**Target isotopically pure lattice thermal conductivity at 300 K for B2SbAs (P-4m2): search over biaxial strain in the (001) plane**

This search targets an isotopically pure lattice thermal conductivity at 300 K of 399 W/(m K), within 1 W/(m K), for B2SbAs (P-4m2), varying the biaxial strain in the (001) plane. All runs use PBEsol in Quantum ESPRESSO 7.5. Runs can be performed at -2.25, -1.5, -0.75 and 0 %, and at no other setting.

Run 1 is made at 0 % and gives 381 W/(m K).

The first run used the extreme setting at one end of the available range, and its value was already too low. Only settings on one side of it could therefore raise the value, and the next run used -1.5 %, which gave 399 W/(m K). The deviation from the target is within the tolerance. The search therefore ends.